Selecting, from crystals of two elements, a crystal of given elastic constant C12

The aim is to identify which of 8 crystals of two elements has an elastic constant C12 of 144.3 GPa, to within 4.0 GPa. The elastic constant C12 is calculated with vdW-DF3-opt2 in Quantum ESPRESSO, one candidate at a time. Values of the mean nearest-neighbour distance, obtained in earlier calculations, are available for all candidates and are given below.

```
candidate    structure  mean nearest-neighbour distance (Å)
Si5Sn            I-4m2                                2.415
Zr3C2            P-3m1                                2.279
ZnO          rock salt                                2.146
HgSe       zinc blende                                2.688
CdSe       zinc blende                                2.661
CuO          rock salt                                2.103
MgB2            P6/mmm                                2.011
ZrN          rock salt                                2.288
```

For crystals of two elements, previous results suggest that the mean nearest-neighbour distance and the elastic constant C12 tend to move in opposite directions: those with a larger mean nearest-neighbour distance mostly have a lower elastic constant C12. This serves as a guide in the present search.

1. The search begins with HgSe, for which the calculation gives 42.9 GPa.
2. Since the result falls short of the target, the next candidate is chosen with a smaller mean nearest-neighbour distance. This is Zr3C2, with a mean nearest-neighbour distance of 2.279 Å, and its calculation yields 96.8 GPa.
3. This value is too low, so a crystal with a smaller mean nearest-neighbour distance is considered next: CuO, whose mean nearest-neighbour distance is 2.103 Å. It gives 181.0 GPa.
4. Drawing a straight line through the two most recent results, the target corresponds to a mean nearest-neighbour distance of roughly 2.180 Å. Among the candidates left, ZnO, with 2.146 Å, lies closest, and its calculation gives 147.0 GPa.

The result matches the target of 144.3 GPa within the tolerance, so this crystal is identified as the one sought.